Among 14 crystals of space group R3 that contain nitrogen, which one has a band gap of 3.53 eV, within 0.10 eV? Calculations with r2SCAN in VASP check one candidate at a time.

The table below gives the volume per atom for each candidate. The values come from earlier calculations.

```
candidate    volume per atom (Å³)
Al5InN6                      11.2
Ge4P7N                       16.6
Cd2Ge2N3Cl3                  16.7
Hg2Ge2N3Cl3                  17.3
AlGa2N3                      11.1
Cd2Ge2I3N3                   24.6
ScIn5N6                      15.4
Zr3Ge3N8                     12.8
CsCdN3O6                     14.7
Si3Ge3N8                     10.4
Ge4P5N3                      14.0
Zr6CN3                       14.7
Zn2Ge2N3Cl3                  14.7
ScAlGa3InN6                  12.3
```

Earlier results for crystals of space group R3 that contain nitrogen show that a larger volume per atom mostly goes with a smaller band gap. We use this to choose.

CsCdN3O6 is calculated first. Its band gap is 2.75 eV.

This is too low, so we need a smaller volume per atom. Zr3Ge3N8 has 12.8 Å³. Its result is 2.59 eV.

Zr3Ge3N8 went the wrong way, against the rule of thumb. The volume per atom alone does not decide the result. We continue. To raise the value, a candidate with a smaller volume per atom was selected. Si3Ge3N8, with 10.4 Å³, gave 3.61 eV.

This crystal matches the target. The search ends.